The question for ReO3 (ReO3 type) is which pressure gives a lattice parameter a of 3.6916 Å within 0.0040 Å. Runs with PBEsol in CP2K 2026.2 settle it. Only the settings 0, 5, 10, 15 and 20 GPa can be computed, and the search is restricted to them.

The search begins at 0 GPa, which gives 3.7381 Å. The value so far is too high. Since pressure usually shortens the lattice parameters, the next run moves to 5 GPa. It gives 3.7152 Å. From the last two runs, a linear estimate gives 10.2 GPa. At 10 GPa, the closest available setting, the result is 3.6941 Å. With this, the target is met and the search is complete.